## Choosing among crystals that contain barium by mean nearest-neighbour distance

Which crystal has a mean nearest-neighbour distance of 2.6271 Å, within 0.0400 Å? There are 14 crystals that contain barium to choose from. We calculate the mean nearest-neighbour distance for one at a time, with PET-MAD-S 1.6 in UPET 0.3.1. Each candidate comes with a known mean atomic mass, shown in the table.

```
candidate,structure,mean atomic mass (u)
BaZn2,Imma,89.4
Ba4ClF7,Pm,59.8
BaCaCd2Si2,Pmm2,76.4
BaCaPd2Si2,Pmm2,74.4
BaMoO4,I4_1/a,49.5
Ba2TiSnO6,Fm-3m,53.7
Ba2GePbF12,C2/m,48.9
Ba3Sn2Te7,I4/mmm,128.6
BaZrSe3,cubic perovskite,93.1
BaSrPt10,P6/mmm,181.3
Ba2NbSbS6,P-3m1,68.2
BaCuF3,cubic perovskite,51.6
BaAlGeF,P4/nmm,64.0
BaSrW2O8,I-4,60.1
```

To choose, we look at earlier results for crystals that contain barium. There, a larger mean nearest-neighbour distance mostly goes with a higher mean atomic mass.

For BaCuF3, the first candidate, we get 2.2830 Å. The value is below the target. The next candidate should have a higher mean atomic mass. We take BaZn2, whose mean atomic mass is 89.4 u. The result is 2.8453 Å. Draw a straight line through the last two points. It meets the target near a mean atomic mass of 74.7 u. The closest remaining candidate is BaCaPd2Si2 (74.4 u). The result is 2.6951 Å. The last two results define a straight line. On it, the target falls at a mean atomic mass of about 67.6 u. Ba2NbSbS6 comes closest, with 68.2 u, and gives 2.6748 Å. The result lies above the target. So we turn to BaAlGeF, which has a lower mean atomic mass of 64.0 u. Its value is 2.6193 Å. This crystal meets the target of 2.6271 Å. We stop after five runs.